We are given 14 crystals of space group P4mm that contain ruthenium and wish to find one whose density lies within 0.20 g/cm³ of 9.14 g/cm³. The density is computed for a single candidate at a time, with SevenNet-l3i5 in SevenNet. The mean atomic mass of each candidate is already known and is given in the table below.

| candidate | mean atomic mass (u) |
|---|---|
| Al3NiPtRu | 72.63 |
| TiAlPtRu | 92.75 |
| HfTiRu2O8 | 46.37 |
| TaNb2Ru2W | 125.46 |
| Al3NiRhRu | 57.27 |
| AlCuIrRu | 95.95 |
| ScTaFeRu | 95.71 |
| RuWSi3Ge | 73.63 |
| CuPtIrRu | 137.98 |
| NiCuIrRu | 103.88 |
| CuAgIrRu | 116.18 |
| CoNiPtRu3 | 102.65 |
| Al2NiRu | 53.43 |
| HfTiCuRu | 97.74 |

Earlier results for crystals of space group P4mm that contain ruthenium show that those with a higher mean atomic mass mostly have a higher density. We use this to guide the choice.

The search opens with Al2NiRu, which gives 6.86 g/cm³. Too low, so a higher mean atomic mass is wanted. We take RuWSi3Ge (73.63 u), which yields 8.81 g/cm³. Since the value is too low, we choose TiAlPtRu, with a higher mean atomic mass of 92.75 u, and obtain 10.35 g/cm³. After three runs, the position is as follows. The search rule and the values already obtained place the wanted mean atomic mass between 73.63 u and 92.75 u, yet no remaining candidate lies within those limits. The nearest we came was RuWSi3Ge, with 8.81 g/cm³.